This search looks for the pressure giving LiNbO3 (R-3c) a lattice parameter a of 5.1365 Å, with a tolerance of 0.0030 Å. Each run is a PBEsol calculation in Quantum ESPRESSO 7.5. We can run at 0, 1.5, 3, 4.5 and 6 GPa and at no other settings.

A first calculation at 0 GPa comes out at 5.1835 Å. 3 GPa was chosen next because pressure usually shortens the lattice parameters and the last value was too high. It comes out at 5.1507 Å. By a linear estimate the target sits at about 4.3 GPa, so the next run is at the nearest available setting, 4.5 GPa. Result: 5.1355 Å. This meets the target of 5.1365 Å to within the tolerance, and the search ends.